The aim is to find, among 15 crystals of three elements, a crystal with a minimum direct gap of 4.559 eV within 0.100 eV. Candidates are calculated one after another with r2SCAN in VASP 6.6.1. Structural relaxation was done beforehand, with PBEsol. The known values of the mean atomic mass for all candidates are as follows.

```
candidate         structure  mean atomic mass (u)
ScInO3                 C2/m                    42
SnC2O6                 C222                    27
MgCd4Se5              I-4m2                    87
SiSnC2                  R3m                    43
Li2PdO2                Immm                    30
Sc2InN3                Immm                    41
HfSi5N8                 I-4                    31
CaTeO3               P2_1/m                    43
MgPb3S4                R-3m                    97
LiAsO3                  R-3                    26
ScGaN2               Pmc2_1                    36
ZnCdSe2                 R3m                    84
LaAlO3     cubic perovskite                    43
Ga5CuS8               P-42m                    48
Ga3AlN4                 R3m                    37
```

Earlier results for crystals of three elements show that those with a higher mean atomic mass mostly have a smaller minimum direct gap. This guides the choice of candidates.

First in line is CaTeO3, with a calculated value of 3.208 eV. To bring the value up, the search moves to a lower mean atomic mass. With 26 u, LiAsO3 is chosen, and it gives 4.504 eV. The result is close enough to 4.559 eV, so this crystal is the one the search was looking for.